Locating a given bulk modulus among crystals of three elements

This entry documents a search among 15 crystals of three elements for a bulk modulus of 325 GPa (tolerance 7 GPa), evaluating candidates individually with r2SCAN+SOC in the unnamed plane-wave code. The volume per atom of each candidate is known from earlier calculations and is listed below.

```
candidate     structure  volume per atom (Å³)
PdIrSi2          P4/mmm                 13.57
Ga4PN3            P-43m                 13.36
Al4PN3            P-43m                 12.60
ZnHg2Te3             C2                 30.77
GaIn3N4              Pm                 14.45
VRuSb      half-Heusler                 18.07
NbRuSb     half-Heusler                 19.49
TaNbC2           P4/mmm                 11.17
Ga3In2Sb5            C2                 31.26
Sr3BiAs           Pm-3m                 40.25
PdRuSi2          P4/mmm                 13.18
Sr3BiP            Pm-3m                 38.25
Ga7Sb3As4            R3                 25.19
Ga7Sb3P4             R3                 23.54
Y2Al5In          I4/mmm                 20.01
```

The search draws on a tendency seen in earlier results for crystals of three elements, where those with a larger volume per atom mostly have a lower bulk modulus. The first calculation, for Ga7Sb3As4, yields 63 GPa. Since the result is below target, TaNbC2 is chosen for its smaller volume per atom of 11.17 Å³. It gives 326 GPa. As the result falls within the tolerance, this crystal is the one the search was for.